We determine the strain along [100] under uniaxial stress for which the volume per atom of Hf3Te2 (I4/mmm) equals 24.735 Å³ within 0.010 Å³, and we do so by running r2SCAN+D3(BJ) calculations in the unnamed code. The calculations are possible at 0, +0.75, +1.5 and +2.25 % and at no other setting.

We begin with a run at 0 %, which gives 24.617 Å³.

So far the result is too low. We know that stretching a crystal usually gives it more volume. This points to +0.75 %, which yields 24.674 Å³.

The last two runs suggest, by a straight line, that the target lies at about +1.55 %. We therefore run at +1.5 %, the closest available choice, and get 24.739 Å³.

The search stops here, with three runs in total, because this value matches 24.735 Å³ closely enough.